Finding a crystal with a chosen elastic constant C44 among crystals of space group R3m

Our task is to find, among 10 crystals of space group R3m, a crystal with an elastic constant C44 of 48.22 GPa, within 5.00 GPa. Each candidate gets its own PET-MAD-S 1.6 calculation in UPET. The table below collects the mean nearest-neighbour distance of each candidate, as earlier calculations give it.

```
candidate    mean nearest-neighbour distance (Å)
Si9Sn                                     2.3730
Ga5Sb4As                                  2.5929
Zn6CdTe4Se3                               2.5518
Mg3ZnTe3Se                                2.6603
Al7As5P2                                  2.4207
ZnHgTeS                                   2.4662
Zr2TaNb2N5                                2.2163
ZrMoCN                                    2.2101
Zn5Te4Se                                  2.5866
InSiP                                     2.4200
```

For crystals of space group R3m, earlier results tell us something useful: when the mean nearest-neighbour distance is larger, the elastic constant C44 is mostly lower. So we let the mean nearest-neighbour distance steer the search.

We try InSiP first and find 31.68 GPa. Too low. We move to a smaller mean nearest-neighbour distance and take Si9Sn, whose mean nearest-neighbour distance is 2.3730 Å. It gives 43.13 GPa. Since we're below the target, we try Zr2TaNb2N5, with its smaller mean nearest-neighbour distance of 2.2163 Å. It gives 156.96 GPa. We stop the search at this point. Every result so far, read together with the search rule, points to a mean nearest-neighbour distance from 2.2163 Å to 2.3730 Å. None of the remaining candidates sits in that interval. Of everything we computed, Si9Sn comes closest with 43.13 GPa.